The target is a maximum zone-centre phonon frequency without LO shift of 194 cm⁻¹ within 8 cm⁻¹. Candidates are 10 crystals with the half-Heusler structure, calculated successively with r2SCAN in VASP 6.6.1.

Earlier calculations give the volume per atom of each candidate:

| candidate | volume per atom (Å³) |
|---|---|
| AlInPt | 19.7 |
| HfPdSn | 21.0 |
| CaHgBi | 31.5 |
| LuAlAu | 22.6 |
| ScNiP | 15.1 |
| YNiBi | 22.4 |
| BaMgGe | 33.1 |
| VNiSi | 13.5 |
| PtIrSi | 15.0 |
| CePdSn | 24.9 |

Earlier results for crystals with the half-Heusler structure show that a larger volume per atom mostly goes with a lower maximum zone-centre phonon frequency without LO shift, which guides the choice.

1. The first candidate, AlInPt, gives 215 cm⁻¹.
2. The result exceeds the target. Next is YNiBi, with a larger volume per atom of 22.4 Å³, which yields 181 cm⁻¹.
3. From a straight line through the last two points, the target lies at a volume per atom near 21.4 Å³. We calculate HfPdSn (21.0 Å³) and obtain 191 cm⁻¹.

This is the crystal sought, found after three runs.